## Biaxial strain in the (111) plane that gives BeSe (zinc blende) the wanted volume per atom

At which biaxial strain in the (111) plane does the volume per atom of BeSe (zinc blende) come to 16.13 Å³? The answer is found by calculations with GFN1-xTB in tblite 0.8.0. A deviation of up to 0.04 Å³ is accepted. Calculations are restricted to the settings -3, -2, -1 and 0 %.

At 0 %, the first run gives 17.01 Å³. The value so far is too high. Since stretching a crystal usually gives it more volume, the next setting is taken from the side this points to. That setting is −1 %. It gives 16.72 Å³. A straight line through the last two runs reaches the target at about −3.0 %. The nearest available setting is −3 %. The run at −3 % gives 16.16 Å³. The target of 16.13 Å³ is reached within the tolerance. The search stops after three runs.